## Choosing the share of C replaced by N that gives TiC (rock salt) a wanted density

Here the task is to find which share of C replaced by N gives TiC (rock salt) a density of 5.292 g/cm³, within 0.030 g/cm³, and PBEsol calculations in Quantum ESPRESSO 7.5 do the work. What we have to work with is a fixed set of settings, namely 0, 25, 50, 75 and 100 %.

First we try 100 %. That gives 5.529 g/cm³. The first run lay at the limit of the available settings, and its value is too high. Of the settings left, 75 % is taken next. The result is 5.406 g/cm³. From the last two runs, a straight line suggests about 52 %. So 50 % is next, being the nearest we have, and it comes out at 5.282 g/cm³. That is within the tolerance of the target, so the search stops here.